# Screening crystals of space group P6_3mc for a target electronic permittivity

The target is an electronic permittivity of 13.788, within 0.400, among 10 crystals of space group P6_3mc. We evaluate the candidates singly with PBE+D3(BJ) in VASP 6.6.1.

From earlier calculations, the band gap of each candidate is known:

```
candidate,band gap (eV)
BiTeF,0.99
WTeS,0.51
CdCl2,3.50
YTeCl,1.40
Al2SeS,1.23
MgI2,3.37
LaTeCl,2.22
MoTeS,0.37
SnO2,1.63
MoSeS,0.68
```

The search draws on earlier results for crystals of space group P6_3mc, in which the electronic permittivity is mostly lower where the band gap is larger.

We begin with Al2SeS, which gives 6.358.

Too low. The next candidate, MoTeS, has a smaller band gap (0.37 eV) and yields 16.464.

A linear estimate from the last two results suggests a band gap of about 0.60 eV. Among those left, MoSeS is nearest, at 0.68 eV. Its result is 13.725.

That matches the target of 13.788, and the search stops after three runs.